**Finding a crystal with a required change in volume per atom among iron-doped crystals that contain silicon**

The task is to find, among 11 iron-doped crystals that contain silicon, a crystal whose change in volume per atom is -0.93 %, allowing a deviation of 0.08 %. We calculate the candidates one after another with MACE-MPA-0 in MACE 0.3.16.

We start from earlier calculations, which provide the distance to the site's neighbours of each candidate. The following table summarizes them.

```
candidate,crystal structure,defect,mean distance to neighbours (Å)
Al2SiGeO7,Cm,"Fe-doped, cell of 44 atoms",1.86
Co2NiSiGe,P-6m2,"Fe-doped, +1.5% biaxial strain in the (0001) plane, cell of 30 atoms",2.44
Co2NiIrSi4,Pm,"Fe-doped, cell of 32 atoms",2.31
CoNiSi4,Pmmn,"Fe-doped, cell of 24 atoms",2.33
Ti3MoSi4,Pmmm,"Fe-doped, −1.5% biaxial strain in the (010) plane, cell of 32 atoms",2.68
CoNiPt2Si4,Pm,"Fe-doped, cell of 32 atoms",2.52
Co2NiSi6,P-3m1,"Fe-doped, cell of 36 atoms",2.33
MnSiO4,Cmmm,"Fe-doped, cell of 36 atoms",1.95
PdPtSi,half-Heusler,"Fe-doped, cell of 24 atoms",2.39
CrCo2Si,Heusler,"Fe-doped, cell of 32 atoms",2.42
NiPdPt2Si4,Pm,"Fe-doped, cell of 32 atoms",2.57
```

Within iron-doped crystals that contain silicon, earlier results show that the change in volume per atom is mostly smaller when the distance to the site's neighbours is larger. This observation guides the choice that follows.

1. A first calculation is made for Fe-doped CrCo2Si. The result is -0.34 %.
2. The result lies above the target. We therefore turn to Fe-doped CoNiPt2Si4, which has a larger distance to the site's neighbours of 2.52 Å, and obtain -0.09 %.
3. This is a step in the wrong direction, although the rule of thumb suggested otherwise. The distance to the site's neighbours is clearly not all that counts, as the case of Fe-doped CoNiPt2Si4 shows. We are above the target, so we look for a larger distance to the site's neighbours. The choice falls on Fe-doped Ti3MoSi4, with 2.68 Å, which gives -0.96 %.

This is the crystal we were looking for, and the search ends here after three runs.